Calculations with PBE in CP2K 2026.2 are used, one candidate at a time, to find which of 9 crystals that contain indium has a band gap of 2.01 eV to within 0.04 eV. Values of the volume per atom, known from earlier calculations, are collected below for all candidates.

| candidate | structure | volume per atom (Å³) |
|---|---|---|
| Ga5InAs4P2 | Pm | 23.835 |
| In2O | Pn-3m | 23.010 |
| Sc3InN4 | C2/c | 11.923 |
| Lu3InN | Pm-3m | 20.573 |
| Y3InN4 | R-3m | 14.392 |
| AlGa2InS6 | R3 | 19.425 |
| In2SbAs | P-4m2 | 33.326 |
| V2InC | P6_3/mmc | 13.483 |
| Al3InN4 | P4/mmm | 9.869 |

As earlier results for crystals that contain indium show, those with a larger volume per atom tend to have a smaller band gap, which serves as a guide in choosing candidates. For Sc3InN4, the first candidate, the band gap comes out as 1.08 eV. Since the value is too low, a crystal with a smaller volume per atom is chosen next. This is Al3InN4, with 9.869 Å³, and it gives 2.01 eV. Al3InN4 meets the target with 2.01 eV, after two runs.